At which pressure does the lattice parameter c of NbWMo2S8 (P-6m2) reach 23.858 Å, within 0.020 Å? Calculations with PBE+D3(BJ) in GPAW 26.7.0 answer this. Results can be obtained at 0, 0.5, 1 and 1.5 GPa only.

The first run is at 0 GPa and gives 24.004 Å. So far the value is too high. It is known that pressure usually shortens the lattice parameters. This points to 0.5 GPa as the next setting. The result is 23.848 Å.

This lies within the tolerance. The search ends after two runs. Interpolated between the runs, the setting for exactly 23.858 Å is about 0.468 GPa.